Target: an ionisation energy of 4.612 eV for SiGe (wurtzite), within 0.050 eV. To get there, the thickness of a hydrogen-capped film with (11-20) faces is changed and each run is calculated in GPAW 26.7.0 with local orbitals with PBEsol. Relaxation of the structures was done separately, with r2SCAN, before the runs listed here. Calculations are limited to 3.9, 5.9, 7.8 and 9.8 Å.

First run at 5.9 Å: 4.957 eV.

With the value above target, the next run goes to 9.8 Å to see the trend. It gives 4.462 eV.

The runs at 5.9 Å and 9.8 Å bracket the target. A run at 7.8 Å in between gives 4.640 eV.

That is within the tolerance of the target, so the search stops here.